We seek, among 11 crystals that contain cadmium, a crystal whose effective hole mass equals 1.106 mₑ to within 0.030 mₑ. Each candidate is computed in turn with PW91 in SIESTA.

As a starting point, the table below gives the band gap of each candidate from earlier calculations.

| candidate | structure | band gap (eV) |
|---|---|---|
| CdZnS2 | P3m1 | 1.429 |
| Mg3CdO4 | P3m1 | 1.203 |
| Be4CdS5 | R3m | 1.863 |
| ZnBe2Cd4HgSe8 | Cm | 0.775 |
| Mg6ZnCdO8 | Cm | 2.091 |
| MgZn3Cd2O6 | Cm | 0.683 |
| MgCd3Se2S2 | Cm | 1.060 |
| Zn3CdO4 | Cm | 0.446 |
| MgCd4SeS4 | R3m | 0.949 |
| Mg2Zn2CdO5 | R3m | 0.865 |
| CdS | P6_3mc | 1.173 |

Within crystals that contain cadmium, previous results link a larger band gap mostly to a larger effective hole mass. The next candidate is chosen with this in mind.

First in line is CdZnS2, with an effective hole mass of 0.404 mₑ.

Since the value is too low, Mg6ZnCdO8 is tried next, having a larger band gap of 2.091 eV. It yields 1.112 mₑ.

This crystal is the one sought, and the search ends after two runs.